### LaAgO3 (cubic perovskite): adjusting pressure to reach a set lattice parameter a

To find the pressure at which the lattice parameter a of LaAgO3 (cubic perovskite) comes to 4.063 Å within 0.006 Å, we ran PBE calculations in CP2K. Runs were only possible at 0, 5, 10 and 15 GPa.

Starting at 0 GPa, we obtained 4.110 Å. Because pressure usually shortens the lattice parameters and the last result was too high, the next setting followed directly: 10 GPa. Its run gave 4.030 Å. The last two runs, joined by a straight line, pointed to about 5.9 GPa. The next run was at 5 GPa, the nearest available setting, and gave 4.067 Å. The value was within the tolerance, so we stopped after three runs.

For reference, all runs are given below in the order in which they were performed.

```
pressure (GPa)  a (Å)
0               4.110
10              4.030
5               4.067
```